For Fe2CoNi3Pt2 (Pmmm), the strain along [100] under uniaxial stress is sought at which the mean nearest-neighbour distance equals 2.5295 Å within a tolerance of 0.0007 Å. The calculations are done with EAM in LAMMPS. The settings for which runs can be made are limited to -2.25, -1.5, -0.75 and 0 %. Values between or beyond these cannot be calculated.

The search begins at 0 %, where the result is 2.5393 Å.
With the value too high, the choice of the next setting follows from physics: stretching a crystal usually moves its atoms apart. The run at -1.5 % gives 2.5291 Å.
At -1.5 %, the value of 2.5291 Å meets the target of 2.5295 Å, and the search is complete after two runs.
An interpolation between the runs places the exact value of 2.5295 Å at about -1.441 %.